# Tuning the minimum direct gap of Ga6AsN5 (P31m) by biaxial strain in the (0001) plane

The aim is to find the biaxial strain in the (0001) plane at which Ga6AsN5 (P31m) has a minimum direct gap of 0.842 eV, within 0.006 eV. Method: PBE in VASP. Runs are possible only at the following settings: -0.8, 0, +0.8 and +1.6 %.

A run at 0 % yields 0.824 eV.

The value is below the target. With one run the direction is unknown, so a second run follows at +1.6 %. It gives 0.737 eV.

Moving the other way, to -0.8 %, gives 0.856 eV, after the last step led away from the target.

The search ends without a match. The target of 0.842 eV falls between the results for -0.8 % and 0 %, which are adjacent settings, and both miss the tolerance. -0.8 % comes closest at 0.856 eV. Linear interpolation puts the target near -0.45 %.